Candidates: 12 crystals that contain germanium. Wanted: an effective hole mass of 0.577 mₑ, tolerance 0.100 mₑ. The effective hole mass is computed candidate by candidate with mBJ in VASP. Geometry relaxation was done separately, using PBEsol. Earlier calculations give the band gap for every candidate. These values are listed here.

```
candidate           band gap (eV)
NbInSiGeO8 (I-4m2)            3.8
TiZn2GeO6 (R3)                3.3
MgAg2GeS4 (Ama2)              1.6
SiGe5N8 (R-3m)                3.5
GeTeO4 (Cmmm)                 1.2
Ge6Te2Se3S (Pm)               0.4
TiGe3O8 (C2/m)                3.2
LiGeNO (Pca2_1)               5.0
SiGe11 (Cm)                   0.8
Si2GeSn3N8 (Imm2)             1.9
Mg8GeSn3 (Pm-3m)              0.3
SiGeO4 (I-4m2)                5.1
```

Guide for this search: among crystals that contain germanium, those with a larger band gap mostly have a larger effective hole mass. This comes from earlier results.

1. The search starts with Ge6Te2Se3S, which gives 0.059 mₑ.
2. Too low. So the next pick has a larger band gap. GeTeO4, with 1.2 eV, gives 0.648 mₑ.

GeTeO4 meets the target with 0.648 mₑ. The search took two runs.